The task is to find the biaxial strain in the (0001) plane at which the in-plane stress of Sc4InN5 (R-3m) reaches 7.8 GPa, within 0.8 GPa. Calculations with PBEsol in Quantum ESPRESSO answer this. Calculations are available only at -1.6, -0.8, +0.8 and +1.6 %.

A first calculation at -1.6 % yields -8.0 GPa.

A result that is too low calls for a change of setting. The change is chosen because more stretching needs more tensile stress. -0.8 % is taken next. It yields -3.9 GPa.

The straight line through the last two points gives +1.48 %. The nearest possible setting is +1.6 %. There the value is 7.2 GPa.

The result matches the target of 7.8 GPa within the tolerance. No further run is needed.